The question was at which strain along [001] under uniaxial stress the uniaxial stress of AlGaBi2 (P-4m2) reached -0.38 GPa, within 0.08 GPa. We answered it with PBE calculations in GPAW. The available settings were -2, -1, +1 and +2 %. No others could be used.

The first run was at -2 %. It gave -0.75 GPa. More stretching needs more tensile stress. The value so far was too low, so this fixed the side to search. We ran +1 % and obtained 0.35 GPa. The linear estimate from the last two runs was about -1.0 %. The nearest setting we could use was -1 %. There the value was -0.37 GPa. That met the tolerance. The search was over after three runs.